The task is to find, among 14 crystals that contain tin, a crystal with a volume per atom of 23.3 Å³, within 0.7 Å³. Candidates are calculated one after another with PBE in VASP 6.6.1. For all candidates, the mean atomic mass is known in advance:

```
candidate     structure  mean atomic mass (u)
Co3Ag3Au2Sn4       P2/m                114.10
Ni3PtSn4            R3m                105.75
VFe2Sn             Ama2                 70.34
Zn4SnTeSe4          R3m                 82.37
SiGeSn2O8          Immm                 38.84
BaTiSnPbO6         Aem2                 60.71
Ge4SnTe4S           R3m                 95.17
SnPb2C             P3m1                136.28
Al2Cd3SnO8           Cm                 45.56
TiGeSn2O8          Cmm2                 40.49
Al2AgSn2Sb        P-6m2                 86.84
ZnSnBiSb            R3m                128.71
Mg5SnO6            C2/m                 28.02
TiZnSn         P6_3/mmc                 77.32
```

In earlier results for crystals that contain tin, the mean atomic mass and the volume per atom mostly rise together: a higher mean atomic mass goes with a larger volume per atom. This is used to select the next candidate. The first candidate is ZnSnBiSb, and its volume per atom comes out as 28.3 Å³. The value is above the target, which points to a lower mean atomic mass. Accordingly, Ge4SnTe4S (mean atomic mass 95.17 u) is calculated and gives 27.7 Å³. The result exceeds the target. The next candidate therefore has a lower mean atomic mass: VFe2Sn (70.34 u), which gives 14.5 Å³. The last two results indicate, by a linear estimate, a mean atomic mass of roughly 86.89 u. Among those left, Al2AgSn2Sb with 86.84 u is nearest, and its result is 23.1 Å³. This agrees with the target of 23.3 Å³ within the tolerance, which identifies the crystal sought after four runs.